One of 13 crystals that contain mercury with a mean nearest-neighbour distance of 2.2809 Å, within a tolerance of 0.0200 Å, is sought. The candidates are calculated in turn with PBE+D3, using CP2K. The candidates are listed below together with their mean atomic mass, which is already known.

```json
[
  {"candidate": "Ba2Al2HgO6 (R-3m)", "mean atomic mass (u)": 56.84},
  {"candidate": "Zn2Hg2SeS3 (P3m1)", "mean atomic mass (u)": 88.39},
  {"candidate": "Hg3SeS2 (Cm)", "mean atomic mass (u)": 124.14},
  {"candidate": "LiHg (CsCl type)", "mean atomic mass (u)": 103.77},
  {"candidate": "ZnHg2Te3 (I-4m2)", "mean atomic mass (u)": 141.56},
  {"candidate": "CdHgO2 (P3m1)", "mean atomic mass (u)": 86.25},
  {"candidate": "SrHg (CsCl type)", "mean atomic mass (u)": 144.11},
  {"candidate": "HgTe (P3_221)", "mean atomic mass (u)": 164.09},
  {"candidate": "Hg4Te2SeS (Pm)", "mean atomic mass (u)": 146.07},
  {"candidate": "HgPbS2 (R3m)", "mean atomic mass (u)": 117.98},
  {"candidate": "HgCdSe2 (P-4m2)", "mean atomic mass (u)": 117.74},
  {"candidate": "CdHg2Te3 (I-4m2)", "mean atomic mass (u)": 149.40},
  {"candidate": "Cd2Hg2TeS3 (P3m1)", "mean atomic mass (u)": 106.22}
]
```

The choice is guided by a trend seen in earlier results for crystals that contain mercury: among them, a higher mean atomic mass mostly goes with a larger mean nearest-neighbour distance.

A value of 2.7879 Å results for HgPbS2, the first candidate. The value is too high. The next candidate is therefore Zn2Hg2SeS3, whose mean atomic mass is lower, at 88.39 u, and for which 2.4401 Å is obtained. If the last two results are joined by a straight line, the target corresponds to a mean atomic mass of about 74.85 u. Among the remaining crystals, CdHgO2, at 86.25 u, lies nearest. It yields 2.2435 Å. For a target of 2.2809 Å, the results and the rule of the search point to a mean atomic mass between 86.25 u and 88.39 u. None of the candidates not yet computed has a mean atomic mass in this range, and the search was therefore concluded after three runs. The closest result was that of CdHgO2, at 2.2435 Å.